# Selecting among crystals that contain sodium a crystal with a chosen maximum zone-centre phonon frequency without LO shift

We wish to identify which of 9 crystals that contain sodium comes within 30.00 cm⁻¹ of a maximum zone-centre phonon frequency without LO shift of 202.22 cm⁻¹. Each candidate is calculated separately in MACE with MACE-MPA-0.

For each candidate, the mean nearest-neighbour distance is known from earlier calculations and is shown below.

| candidate | mean nearest-neighbour distance (Å) |
|---|---|
| Na2NbAuO4 (P-6m2) | 2.08 |
| KNaO (half-Heusler) | 2.65 |
| NaLuBiI (P4/mmm) | 3.11 |
| NaLiNb2O6 (R3) | 1.98 |
| NaLaTi2O6 (I-42m) | 2.08 |
| Na2LiNbO4 (P-6m2) | 2.05 |
| Na3Sb (P6_3/mmc) | 3.12 |
| NaLiFe4O6 (P-3m1) | 2.11 |
| Na3LiAl4O8 (C2) | 1.89 |

To choose among the candidates, we can draw on earlier results for crystals that contain sodium. In these, crystals with a larger mean nearest-neighbour distance mostly have a lower maximum zone-centre phonon frequency without LO shift.

To begin with, we calculate Na2LiNbO4 and find a maximum zone-centre phonon frequency without LO shift of 799.00 cm⁻¹. The result exceeds the target. Following the rule of thumb, we move to a larger mean nearest-neighbour distance and calculate NaLuBiI, whose mean nearest-neighbour distance is 3.11 Å. The result is 163.79 cm⁻¹. This is too low, so we next choose a crystal with a smaller mean nearest-neighbour distance: KNaO, whose mean nearest-neighbour distance is 2.65 Å. It gives 228.78 cm⁻¹. With this result we have found the crystal we were looking for, and no further candidates need to be examined.